**Determination of the biaxial strain in the (0001) plane that gives Pb4Te2SeS (R3m) a specified band gap**

The question considered here is the biaxial strain in the (0001) plane at which Pb4Te2SeS (R3m) attains a band gap of 0.40 eV, with a tolerance of 0.01 eV. Calculations with LDA, carried out in SIESTA, are used to answer it. Calculations are available only at 0, +1, +2 and +3 %.

The search begins at 0 %, where the result is 0.43 eV. A value that is too high at the very edge of the range leaves only one direction open. Accordingly, +2 % is tried next, with a result of 0.29 eV. With the target enclosed by the runs at 0 % and +2 %, the next calculation is placed between them, at +1 %. It yields 0.40 eV. The value is thus close enough to the target of 0.40 eV, and the search concludes.